Selection of a crystal by electronic permittivity from crystals that contain oxygen

The task was to identify which of 9 crystals that contain oxygen has an electronic permittivity of 3.63 within 0.10. The electronic permittivity was computed successively for individual candidates with LDA in the unnamed code. Earlier calculations provide the minimum direct gap for all candidates, as summarised below.

| candidate | structure | minimum direct gap (eV) |
|---|---|---|
| BaTiO3 | Amm2 | 2.205 |
| AlGaO3 | R3c | 4.319 |
| TiO2 | P3_121 | 3.580 |
| HfTiO4 | F-43m | 4.115 |
| ZrHfO4 | P4/mmm | 3.331 |
| Mg3ZnO4 | Pm-3m | 3.719 |
| WTeO6 | R-3 | 2.582 |
| TiZnO3 | R-3 | 3.079 |
| HfSnO4 | F-43m | 3.811 |

Earlier results for crystals that contain oxygen show that those with a larger minimum direct gap mostly have a lower electronic permittivity. This trend was used to guide the choice among the candidates. For HfSnO4, the first candidate, the calculation yields 2.31. The value lies below the target. The next candidate, ZrHfO4, has a smaller minimum direct gap of 3.331 eV and gives 5.60. Fitting a straight line to the last two points, the target corresponds to a minimum direct gap near 3.618 eV. TiO2, at 3.580 eV, is the nearest candidate left and yields 3.67. This agrees with the target of 3.63 within the tolerance, so this crystal is the one sought, identified after three runs.